Calculations with PBEsol in VASP are used to find, among 14 crystals of space group P6_3mc, one whose elastic constant C11 equals 96 GPa within 10 GPa. One candidate is calculated at a time. Each candidate's mean nearest-neighbour distance has already been calculated. The values are given in the table below.

```
candidate  mean nearest-neighbour distance (Å)
Si2PbC3                                   1.93
NaSnN                                     2.30
KSnP                                      2.81
MgHgS2                                    2.48
SiGe                                      2.39
AlInCO                                    1.98
TiSiC2                                    1.91
HfSiC2                                    1.94
TaGaC2                                    2.03
Si2SnC3                                   1.92
NaSnP                                     2.71
ZrSiC2                                    1.95
Ga2InSb3                                  2.68
HgCdTe2                                   2.82
```

The search draws on a tendency seen in earlier results for crystals of space group P6_3mc, where those with a larger mean nearest-neighbour distance mostly have a lower elastic constant C11.

The first calculation, for HgCdTe2, yields 61 GPa.

Since the result is below target, Ga2InSb3 is chosen for its smaller mean nearest-neighbour distance of 2.68 Å. It gives 80 GPa.

A linear estimate from the last two results places the target near a mean nearest-neighbour distance of 2.56 Å. The closest remaining candidate is MgHgS2, at 2.48 Å, which yields 83 GPa.

This result is too low. A crystal with a smaller mean nearest-neighbour distance is therefore next. This is SiGe, with a mean nearest-neighbour distance of 2.39 Å. It gives 165 GPa.

The search ended without a match. Taken together, the results so far and the search rule place the wanted crystal at a mean nearest-neighbour distance between 2.39 Å and 2.48 Å, but none of the untried candidates falls in that range. The closest result was that of MgHgS2, at 83 GPa.